# Searching films that contain vanadium for a wanted ionisation energy

Target: an ionisation energy of 7.437 eV, within 0.050 eV, among 9 films that contain vanadium. Each candidate is calculated separately with PBEsol in VASP 6.6.1. Earlier calculations give the band gap of every candidate, listed below.

```
candidate      crystal structure    film  band gap (eV)
YVO4(100)               I4_1/amd  10.7 Å           2.74
HfVO4(100)                  Cmmm   6.5 Å           0.32
VSnO4(100)                  Cmmm   6.5 Å           0.41
NaLiV2O6(001)               C2/c  10.7 Å           3.07
VGaC2(11-20)                 R3m   6.5 Å           0.47
NaVO3(001)                  C2/c  11.1 Å           2.95
VSbO4(100)                 I-4m2   3.9 Å           2.43
V2Zn2O7(110)                C2/m  15.1 Å           2.10
Sr2ScVO6(100)               I4/m   8.3 Å           1.63
```

Among films that contain vanadium, a larger band gap has mostly gone with a higher ionisation energy in earlier results, so the search uses that as a guide. First candidate: VGaC2(11-20). Its ionisation energy comes out at 4.387 eV. The result is below the target, so the next candidate should have a larger band gap. NaLiV2O6(001) has 3.07 eV and comes out at 7.441 eV. This result fits, so this crystal is the answer and the search ends.